Out of 8 crystals that contain aluminium, the goal is one with a band gap of 4.259 eV, within 0.100 eV. Candidates are calculated one after another with QSGW in VASP. Before these calculations, the structures had been relaxed with a different method, HSE06.

The mean atomic mass is already known for every candidate, as listed below.

| candidate | mean atomic mass (u) |
|---|---|
| SrZrAl2O6 (R32) | 33 |
| ZrAl2PbO6 (R32) | 45 |
| BaZrAl2O6 (R32) | 38 |
| CaZrAl2O6 (R32) | 28 |
| BaTiAl2O6 (R32) | 34 |
| AlBN2 (R3m) | 16 |
| AlB3As2P2 (Fmm2) | 34 |
| Al2O3 (R-3c) | 20 |

For crystals that contain aluminium, previous results suggest that the mean atomic mass and the band gap tend to move in opposite directions. So a candidate with a higher mean atomic mass is likely to have a smaller band gap.

The calculation for CaZrAl2O6, the first candidate, gives 6.740 eV. To bring the value down, the next candidate needs a higher mean atomic mass. That is BaZrAl2O6, with 38 u, which gives 5.894 eV. Too high. A higher mean atomic mass should help, so ZrAl2PbO6 is next, with a mean atomic mass of 45 u, and it gives 4.325 eV. So this crystal is the one, found after three runs.